This section describes a search for the isotropic strain that brings the volume per atom of Mg (hcp) to 21.0 Å³, with a tolerance of 0.1 Å³. All runs use PBE in the unnamed code. Runs are restricted to the settings -3, -2.5, -2, -1.5, -1, -0.5, 0, +0.5, +1, +1.5, +2, +2.5 and +3 %.

The initial setting is +2 %, for which the calculation gives 24.4 Å³. The next setting is 0 %, since the value so far is too high and a stretched lattice has more volume per atom. The run with 0 % returns 23.0 Å³.

The last two runs are joined by a straight line, which meets the target at roughly -2.86 %. A run at -3 %, the nearest available setting, yields 21.0 Å³. This result is accepted as within the tolerance, and the search is concluded.